The search covers 11 crystals of space group P3m1. Sought: a minimum direct gap of 1.677 eV within 0.060 eV, calculated with LDA in Quantum ESPRESSO, one candidate per run.

Formation energy of each candidate, from earlier calculations:

```json
[
  {"candidate": "MgZnSe2", "formation energy (eV/atom)": -0.927},
  {"candidate": "ScAl2BN4", "formation energy (eV/atom)": -1.414},
  {"candidate": "ScInO3", "formation energy (eV/atom)": -2.812},
  {"candidate": "Zn4SeS3", "formation energy (eV/atom)": -0.825},
  {"candidate": "LaInO3", "formation energy (eV/atom)": -2.690},
  {"candidate": "Cd2SeS", "formation energy (eV/atom)": -0.593},
  {"candidate": "ScAl2InN4", "formation energy (eV/atom)": -1.336},
  {"candidate": "LiBS2", "formation energy (eV/atom)": -0.667},
  {"candidate": "Sc2Al3GaN6", "formation energy (eV/atom)": -1.571},
  {"candidate": "TiSi2C3", "formation energy (eV/atom)": -0.140},
  {"candidate": "Al2GaInP4", "formation energy (eV/atom)": -0.431}
]
```

The choice of candidate relies on earlier results for crystals of space group P3m1, in which a higher formation energy mostly came with a smaller minimum direct gap. The first candidate, Cd2SeS, gives 0.558 eV. Being below the target, this result points to a crystal with a lower formation energy. LaInO3, whose formation energy is -2.690 eV/atom, gives 1.737 eV. The target was 1.677 eV, and this crystal meets it. Search stopped after two runs.